Finding the pressure that gives In3Ag2Au3Pd4 (P-3m1) a chosen lattice parameter a

The aim is to find the pressure at which the lattice parameter a of In3Ag2Au3Pd4 (P-3m1) reaches 4.600 Å, within 0.005 Å. Calculations with r2SCAN in VASP 6.6.1 answer this. Each calculation must use one of the settings 0, 3, 6, 9 and 12 GPa. Settings outside this list are not available.

At 6 GPa, the result is 4.539 Å. The value obtained so far was too low. It is known that pressure usually shortens the lattice parameters. The next run therefore used 0 GPa, on the side this points to. It gave 4.598 Å. This value is within the tolerance. The search ends after two runs.